The aim is to find the share of In replaced by Al at which ScIn2N3 (Cc) has a density of 5.6 g/cm³, within 0.1 g/cm³. Each run is a MACE-MPA-0 calculation in MACE. Only the settings 0, 25, 50, 75 and 100 % are available for runs.

Starting at 25 % gives 5.2 g/cm³. This is under the target. A second point is needed to see which way to move, so the next run is at 0 %: 5.6 g/cm³. This matches the target within tolerance. Two runs in total.